Finding the share of Na replaced by Li that gives NaBiS2 (R-3m) a chosen band gap

The aim of this experiment is to find the share of Na replaced by Li at which NaBiS2 (R-3m) has a band gap of 1.37 eV, with a tolerance of 0.01 eV. The runs use optB88-vdW in SIESTA. The possible settings for a run are limited to 0, 33.3, 66.7 and 100 %, so the answer has to be found among these values.

The first run, at 33.3 %, gives 1.46 eV. The result exceeds the target. With only one run the direction is unclear, so 0 % is tried as a second point and gives 1.47 eV.

After a step in the wrong direction, the search reverses, and the next run at 66.7 % returns 1.42 eV. The value moved toward the target but did not reach it. Going further, to 100 %, gives 1.37 eV. With this the target of 1.37 eV is met within the tolerance, and the search is complete.